**Biaxial strain in the (0001) plane as a control on the density of GaAl3As4 (R3m)**

Using GFN1-xTB in tblite 0.8.0, the biaxial strain in the (0001) plane is varied until the density of GaAl3As4 (R3m) lies within 0.009 g/cm³ of 4.257 g/cm³. Only the settings -3, -2, -1 and 0 % were available for the runs.

The first run, at 0 %, gives 4.201 g/cm³. It is known that stretching a crystal usually lowers its density. With the current value too low, this points to −1 %, and the result there is 4.257 g/cm³. This is within the tolerance, and the search ends after two runs.